To find a crystal among 11 crystals that contain potassium with a band gap of 1.11 eV to within 0.20 eV, sequential r2SCAN calculations were carried out in GPAW. All calculations used structures previously relaxed with PBEsol. For all candidates, the mean atomic mass was available beforehand and is listed below.

| candidate | structure | mean atomic mass (u) |
|---|---|---|
| KNaHgTe2 | P-4m2 | 104 |
| K2TiCl6 | Fm-3m | 38 |
| K4SnTe4 | P-43m | 87 |
| KLuS2 | R-3m | 70 |
| KLaHf2O6 | Amm2 | 63 |
| K2MgZnF6 | Fm-3m | 28 |
| CsKMnF6 | F-43m | 38 |
| RbKO | P4/nmm | 47 |
| K2Au3 | Immm | 134 |
| KFeTe2 | C2/c | 88 |
| K2MoO4 | spinel | 34 |

Candidates were chosen according to earlier findings for crystals that contain potassium, in which a higher mean atomic mass mostly accompanied a smaller band gap.

For CsKMnF6, calculated first, the band gap came out as 3.68 eV. The result exceeded the target, so a candidate with a higher mean atomic mass was calculated next. For K4SnTe4, with 87 u, the result was 1.13 eV. This crystal was accordingly the one sought, and no further candidates were examined after two runs.